An electron affinity of 3.595 eV, within 0.090 eV, is looked for among 11 films with (10-10) faces. Candidates are calculated singly with HSE06 in VASP 6.6.1. Prior to these calculations, the structures were relaxed with r2SCAN. The band gap of each candidate, known from earlier calculations, is listed in the table below.

```
candidate          crystal structure    film  band gap (eV)
BN(10-10)                   wurtzite   6.6 Å          5.561
CdSe(10-10)                 wurtzite  11.4 Å          2.032
Li2SnF6(10-10)                 P-31m   8.7 Å          7.903
ZnHgS2(10-10)                 P6_3mc   6.8 Å          1.936
CdCN2(10-10)                    R-3m   6.1 Å          1.619
MgPb3S4(10-10)                  R-3m   3.5 Å          1.027
InN(10-10)                  wurtzite  12.3 Å          0.876
Cs2ScCoBr6(10-10)              P-3m1   6.6 Å          2.068
AlInCu2O4(10-10)               P-3m1  13.3 Å          1.654
ScAl2GaO6(10-10)               P-3m1  10.9 Å          4.019
AlAs(10-10)                 wurtzite  13.9 Å          2.162
```

For films with (10-10) faces, earlier results indicate that the electron affinity is mostly smaller when the band gap is larger. This trend was applied when selecting candidates. CdSe(10-10) is calculated first, and its electron affinity comes out as 4.218 eV. Since the value is too high, a larger band gap is looked for. ScAl2GaO6(10-10) (4.019 eV) is chosen and gives 3.035 eV. Since the value is too low, a smaller band gap is looked for. AlAs(10-10) (2.162 eV) is chosen and gives 3.600 eV. This crystal matches the target of 3.595 eV within the tolerance and is taken as the result of the search.